We look for a crystal among 10 crystals of space group Cmc2_1 with a band gap of 3.774 eV. A result within 0.100 eV counts. Each candidate is calculated on its own with LDA in GPAW 26.7.0. The relaxation of the structures was done beforehand, with r2SCAN.

The mean atomic mass of each candidate is already known. It is listed below.

| candidate | mean atomic mass (u) |
|---|---|
| LaTaO4 | 64.0 |
| Li2SiO3 | 15.0 |
| AuSi2N3 | 49.2 |
| Zn2CdSeS2 | 64.4 |
| Li2SnO3 | 30.1 |
| Zn2CdTe3 | 104.3 |
| Zr2NiPtSi4 | 68.6 |
| Zn2CdS3 | 56.6 |
| Ba2YScSe5 | 89.3 |
| Li2GeO3 | 22.4 |

I used a trend from earlier results for crystals of space group Cmc2_1. In these, a higher mean atomic mass mostly comes with a smaller band gap. Our first candidate is Zn2CdTe3, with a calculated band gap of 0.833 eV. The value is too low, so the next crystal needs a lower mean atomic mass. We try AuSi2N3 (49.2 u) and get 1.772 eV. The result is below the target. The next candidate should have a lower mean atomic mass. We choose Li2SiO3, at 15.0 u. It gives 5.268 eV. We draw a straight line through the last two results. It meets the target at a mean atomic mass of about 29.6 u. The nearest remaining crystal is Li2SnO3 (30.1 u). Its result is 2.070 eV. Fitting a straight line to the last two results, we expect the target at a mean atomic mass of about 22.1 u. The best match left is Li2GeO3, with 22.4 u. This gives 3.715 eV. This is within the tolerance of the target. So this is the crystal we were looking for.